For NbAs (I4_1md), the biaxial strain in the (110) plane required to bring the strain normal to the plane to 0.400 %, within 0.080 %, was established by a series of PBEsol calculations with GPAW 26.7.0. Only the settings -2, -1, +1 and +2 % could be sampled in the calculations.

A first run at -2 % gave 0.824 %. The value obtained so far was too high. Since a crystal that is stretched in a plane usually gets thinner across it, the search moved to -1 %, which gave 0.395 %. With this value, the target is reproduced within the tolerance, and the search was terminated. Exactly 0.400 % would be reached at approximately -1.01 %, as estimated by interpolation between the runs.